Runs in VASP with PBEsol are used to find the share of Hf replaced by Zr at which the bulk modulus of HfO2 (P4_2/nmc) comes to 206 GPa, to within 1 GPa. Calculations are limited to 0, 25, 50, 75 and 100 %.

At 100 %, the first calculation gives 191 GPa. The first run used the setting at one end of the range, and its value was too low. Only settings on one side remain, so 75 % is next. It gives 194 GPa. Still short of the target, so the search continues in the same direction to 50 %, giving 198 GPa. Closer, but not there yet. Going on to 25 % gives 202 GPa. The last step went the right way but not far enough. Next is 0 %, which gives 207 GPa. The result is within the tolerance. The search is complete after five runs.